We look for the strain along [001] under uniaxial stress at which Cu2ZnSnS4 (I-42m) has a volume per atom of 20.36 Å³, within 0.01 Å³. The runs use MACE-MPA-0 in MACE. Runs can be carried out at -3, -2, -1 and 0 % and at no other setting.

Starting at 0 % gives 20.41 Å³. The current result is too high. It is known that stretching a crystal usually gives it more volume. The search therefore moves to -2 %, which yields 20.32 Å³.

From the last two runs, a straight line puts the target near -1.1 %. Taking the closest setting, -1 %, gives 20.36 Å³. The deviation from the target 20.36 Å³ is within the tolerance. The search ends here.